Calculations with PBE in VASP are used to search 13 films that contain indium for a band gap of 0.66 eV, within 0.04 eV. One candidate is calculated at a time. The following table summarises the mean nearest-neighbour distance of the candidates, taken from earlier calculations.

| candidate | crystal structure | film | mean nearest-neighbour distance (Å) |
|---|---|---|---|
| Ga2InSbAs2(11-20) | P3m1 | 8.5 Å | 2.5597 |
| InAg3(100) | C2/m | 10.1 Å | 2.9193 |
| GaIn3Sb4(010) | Cm | 11.5 Å | 2.7765 |
| AlIn2P3(11-20) | P3m1 | 8.2 Å | 2.4510 |
| In2Ni3Sb2(001) | C2/m | 15.4 Å | 2.5894 |
| GaInAsN(11-20) | – | 8 Å, As at the surface | 2.0972 |
| InNi3(111) | Cu3Au type | 4.3 Å | 2.4898 |
| GaIn2Sb2P(010) | Imm2 | 20.0 Å | 2.6095 |
| GdInN2(11-20) | R-3m | 3.5 Å | 2.1572 |
| Al5In2(11-20) | R-3m | 6.2 Å | 2.8182 |
| Sc4InN5(010) | Immm | 4.6 Å | 2.1728 |
| AlGa2In2P5(11-20) | R3m | 6.0 Å | 2.4159 |
| InAs(001) | rock salt | 17.3 Å | 2.8246 |

For films that contain indium, earlier results indicate that the band gap is mostly smaller where the mean nearest-neighbour distance is larger. This trend is used to select the next candidate. Starting with GaIn3Sb4(010), the calculation yields a band gap of 0.49 eV. To raise the result, the next crystal has a smaller mean nearest-neighbour distance: GaIn2Sb2P(010), at 2.6095 Å. Its calculation gives 0.00 eV. The calculation for GaIn2Sb2P(010) runs against the rule of thumb, moving the result away from the target. Other influences besides the mean nearest-neighbour distance must be present. The search continues. To raise the result, the next crystal has a smaller mean nearest-neighbour distance: Sc4InN5(010), at 2.1728 Å. Its calculation gives 1.05 eV. The linear estimate based on the last two results corresponds to a mean nearest-neighbour distance of approximately 2.3350 Å. The next candidate is therefore AlGa2In2P5(11-20), with 2.4159 Å, which gives 0.65 eV. This is the crystal that was sought, and the search ends.